The aim is to find the biaxial strain in its plane at which MnH2O2 (single layer) attains a minimum optical phonon frequency of 227.9 cm⁻¹ (tolerance 0.8 cm⁻¹). Calculations with r2SCAN in VASP 6.6.1 are used to answer this. Only the settings -1, 0, +1 and +2 % are accessible to the calculations.

At +2 %, the initial calculation yields 209.1 cm⁻¹. An extreme setting was used for the first run, and the resulting value fell short of the target. The remaining settings all lie on one side of it. Of these, +1 % came next and gave 221.4 cm⁻¹. Because the previous step fell short, the search proceeds further, to −1 %. The value obtained is 228.3 cm⁻¹. The target is thereby reached within the tolerance, which ends the search after a total of three runs.